**Setting biaxial strain in the (11-20) plane to reach a chosen band gap in ZnS (wurtzite)**

At which biaxial strain in the (11-20) plane does the band gap of ZnS (wurtzite) reach 1.99 eV, within 0.01 eV? This is determined here through PBEsol calculations in FLEUR. The structures used here are those obtained from an earlier relaxation with PBE. Calculations are available only at the following settings: -3.6, -2.4, -1.2 and 0 %.

A first calculation is made at -2.4 %, with the result 2.02 eV. The first value lies above the target. To determine which way to proceed, a second calculation is made at 0 %, giving 1.94 eV. The straight line through the previous two results meets the target at about -1.5 %. Taking the nearest available setting, -1.2 %, the value obtained is 1.99 eV. This meets the target within the tolerance. The search concludes after three runs.

The complete record of runs, in the order in which they were made, is as follows.

```
strain (%)  band gap (eV)
-2.4                 2.02
0                    1.94
-1.2                 1.99
```